This section looks for the pressure at which CdHgAsCl (P3m1) has a lattice parameter a of 4.4890 Å. A deviation of 0.0030 Å is allowed. The calculations use PBE in GPAW 26.7.0. The set of possible settings is 0, 0.5, 1 and 1.5 GPa, and no others can be run.

A first run is made at 0 GPa. It gives 4.5271 Å. So far the result is too high. Since pressure usually shortens the lattice parameters, the next setting should be 1 GPa. The run with 1 GPa gives 4.4874 Å. The result matches 4.4890 Å within the tolerance. So the search stops after two runs. An interpolation between the runs gives about 0.960 GPa for exactly 4.4890 Å.